We want the strain normal to the plane of GePb4C3 (P-4m2) to come to −2.407 %, within 0.300 %, by changing the biaxial strain in the (001) plane. Calculations with PBEsol in VASP show when it does. Only the settings -3, -1.5, +1.5 and +3 % are available for runs.

A first run at −3 % gives 5.611 %. The value is too high. Since a crystal that is stretched in a plane usually gets thinner across it, the next setting to try is −1.5 %, which gives 1.869 %. Draw a straight line through the last two results: it hits the target near +0.2 %. The nearest setting we can use is +1.5 %, and it gives −1.666 %. We need to go further in the same direction. At +3 %, the result is −3.369 %. No setting hits the target. The neighbours +1.5 % and +3 % give results on either side of −2.407 %, but neither is within the tolerance. The closer one is +1.5 %, with −1.666 %. A straight line between the two reaches −2.407 % at about +2.2 %.

The following table summarises each run in the order of calculation.

| strain (%) | normal strain (%) |
|---|---|
| −3 | 5.611 |
| −1.5 | 1.869 |
| 1.5 | −1.666 |
| 3 | −3.369 |